Using SIESTA 5.4.2 with vdW-DF-cx, we calculate the mean nearest-neighbour distance of 13 crystals that contain niobium one by one until one comes to 2.6143 Å, within 0.0300 Å.

The following table gives the known mean atomic mass for all candidates.

```
candidate                  mean atomic mass (u)
LiNbO3 (R-3c)                                30
NbSbCl8 (C2/m)                               50
Nb2Al3Pt (P6_3/mmc)                          77
NbRhPb (half-Heusler)                       134
NbAlO4 (P2_12_12)                            31
Zr2Ti2NbN5 (Immm)                            44
Ti3NbO8 (P2/m)                               30
NbMoTe2Se2 (P-6m2)                          100
TaNb (CsCl type)                            137
BaNbO3 (cubic perovskite)                    56
NbGe2Sn (P-4m2)                              89
K3NbO8 (I-42m)                               28
NbS2 (CdI2 type)                             52
```

Earlier results for crystals that contain niobium show that those with a higher mean atomic mass mostly have a larger mean nearest-neighbour distance. This guides the choice of candidates. Starting with NbSbCl8, we obtain 2.4317 Å. This is too low, so the next candidate has a higher mean atomic mass: Nb2Al3Pt, with 77 u. It gives 2.6217 Å. With this, the crystal that was looked for is found.